This search looks among 10 crystals of space group Cmmm that contain molybdenum for one whose density equals 8.786 g/cm³, within 0.200 g/cm³. Candidates are calculated one after the other with AM05 in VASP 6.6.1.

The mean atomic mass of each candidate is already known and is listed below.

| candidate | mean atomic mass (u) |
|---|---|
| NbMo3 | 95.19 |
| TaMo3 | 117.20 |
| WMo | 139.90 |
| TiMo3 | 83.93 |
| Al2Mo | 49.97 |
| Co2WMo | 99.41 |
| TaCo2Mo | 98.69 |
| NbCo2Mo | 76.68 |
| AlCo2Mo | 60.20 |
| TiCo2Mo | 65.42 |

The choice of candidates is guided by earlier results for crystals of space group Cmmm that contain molybdenum: there, a higher mean atomic mass mostly comes with a higher density.

The search begins with TaCo2Mo, which gives 12.613 g/cm³.

The result is above the target. The search therefore moves to a crystal with a lower mean atomic mass, TiCo2Mo (65.42 u), which gives 8.730 g/cm³.

The search is complete after two runs, because this crystal matches the target within the tolerance.